**GdInCuO4 (I4mm): setting the lattice parameter c by pressure**

The question is which pressure brings the lattice parameter c of GdInCuO4 (I4mm) to 11.4278 Å, within 0.0090 Å. Calculations with MACE-MPA-0 in MACE answer it. The set of possible settings is limited to 0, 2, 4 and 6 GPa.

First setting: 0 GPa. Result: 11.5571 Å. So far the result is too high. Since pressure usually shortens the lattice parameters, the next setting is 2 GPa. It gave 11.4925 Å. A straight line through the last two results points to roughly 4.0 GPa. The next run uses 4 GPa, the nearest setting. It yields 11.4319 Å. This is close enough to 11.4278 Å. The search is complete.